## Tuning the mean nearest-neighbour distance of B2AsP (P3m1) by biaxial strain in the (0001) plane

Using Quantum ESPRESSO 7.5 with PBEsol, we change the biaxial strain in the (0001) plane for B2AsP (P3m1) until its mean nearest-neighbour distance lies within 0.0020 Å of 1.9774 Å. No setting other than -2.4, -1.2, 0, +1.2 and +2.4 % can be run.

We start at 0 % and obtain 1.9875 Å. The value so far is too high. Since stretching a crystal usually moves its atoms apart, the next setting is -2.4 %, which gives 1.9646 Å. A straight line through the last two runs reaches the target near -1.1 %. The nearest available setting is -1.2 %, which gives 1.9762 Å. That meets the target 1.9774 Å within the tolerance. Search complete after three runs.